### Searching point defects in crystals that contain silicon for a given maximum gap near the Fermi level

Here the aim is to find, among 14 point defects in crystals that contain silicon, one with a maximum gap near the Fermi level of 1.543 eV, within 0.100 eV. The calculations use r2SCAN in VASP and cover one candidate at a time.

The table below lists the distance to the site's neighbours of each candidate. These values come from earlier calculations.

```
candidate  crystal structure                      defect  mean distance to neighbours (Å)
Si5Ge7                  P3m1  Ga-doped, cell of 36 atoms                             2.42
SiO2                  P3_121   B-doped, cell of 27 atoms                             1.46
Si2GeC                 I-42d   P-doped, cell of 32 atoms                             2.32
GeSiC2                 P-4m2  As-doped, cell of 32 atoms                             2.24
Cu2HgSiS4             Pmn2_1  Ga-doped, cell of 32 atoms                             2.46
TiSi3O8                 P2/m                     6.25% N                             1.82
Si3Ge                   Pmma                     12.5% P                             2.35
Si3N4                  I-43d   B-doped, cell of 28 atoms                             1.61
Si3Ge3N8                 P-6   C-doped, cell of 28 atoms                             1.82
Si4GeSnC4                I-4  Pb-doped, cell of 40 atoms                             2.43
Si7SnC8                   Cm  In-doped, cell of 32 atoms                             2.15
TiSiC2                  P3m1  Sb-doped, cell of 48 atoms                             2.11
CdSiP2                 I-42d  Ga-doped, cell of 32 atoms                             2.34
Si4Ge                     Cm                    16.7% Ga                             2.39
```

Among point defects in crystals that contain silicon, the distance to the site's neighbours and the maximum gap near the Fermi level mostly move in opposite directions. So a larger distance to the site's neighbours points to a smaller maximum gap near the Fermi level. This guides the next choice.

The search begins with P-doped Si2GeC, which gives 0.548 eV. The result is too low. The next candidate is Sb-doped TiSiC2, with a smaller distance to the site's neighbours of 2.11 Å. It gives 1.066 eV. This lies below the target. A crystal with a smaller distance to the site's neighbours is tried next: TiSi3O8 with 6.25% N, at 1.82 Å. The result is 1.449 eV. The value is close enough to 1.543 eV. This crystal is therefore the answer.